We want the mean nearest-neighbour distance of TaNbC2 (P-3m1) to come to 2.100 Å, give or take 0.002 Å, by changing the pressure. Each run is a calculation with MACE-MPA-0 in MACE 0.3.16. Only the following settings are available for runs: 0, 4, 8, 12 and 16 GPa.

The run at 0 GPa comes first and gives 2.127 Å. The value so far is too high. Since pressure usually brings the atoms closer together, the next setting should be 4 GPa. The run at 4 GPa gives 2.118 Å. A straight line through the last two runs reaches the target at about 12.0 GPa. The nearest available setting is 12 GPa, which gives 2.101 Å. We have reached the target of 2.100 Å within the tolerance, which ends the search.